The study seeks the biaxial strain in the (111) plane at which PbSe (rock salt) has a mean nearest-neighbour distance of 3.125 Å, within 0.001 Å. We run MACE-MPA-0 in MACE to find it. Runs are available at -1, -0.5, 0, +0.5 and +1 % and at no other setting.

At 0 %, the first calculation yields 3.115 Å. It is known that stretching a crystal usually moves its atoms apart. As the present result is too low, the search continues with +1 % and finds 3.124 Å. With this the search reaches 3.125 Å within the tolerance and stops.